The aim is a mean nearest-neighbour distance of 2.7941 Å for KLuS2 (R-3m), within 0.0010 Å, by changing the pressure. Each setting was calculated with r2SCAN, using VASP. Keep in mind that we can only run the calculations at 0, 0.5, 1 and 2 GPa, so the answer has to be one of those settings.

The first run, at 0 GPa, gives 2.8237 Å. The current result is too high, and pressure usually brings the atoms closer together. Putting those two together, the next setting to try was 1 GPa. It gave 2.8080 Å.

If the value changed linearly, the target would be reached near 1.89 GPa. So the next run is at 2 GPa, the nearest setting available, giving 2.7945 Å. That is within the tolerance, so the search stops here.